Aim of this experiment: find the pressure that brings the density of Al2BN3 (P6_3mc) to 3.350 g/cm³ (tolerance 0.008 g/cm³). Method: r2SCAN, as implemented in VASP 6.6.1. No settings other than 0, 4, 8 and 12 GPa can be used for a run.

We start at 12 GPa and obtain 3.449 g/cm³.
Known from physics: pressure raises the density. With the current value too high, the search moves to 4 GPa and obtains 3.348 g/cm³.
With this, the target of 3.350 g/cm³ is met within the tolerance, and the search stops.
By interpolation between the runs, the setting for exactly 3.350 g/cm³ is about 4.16 GPa.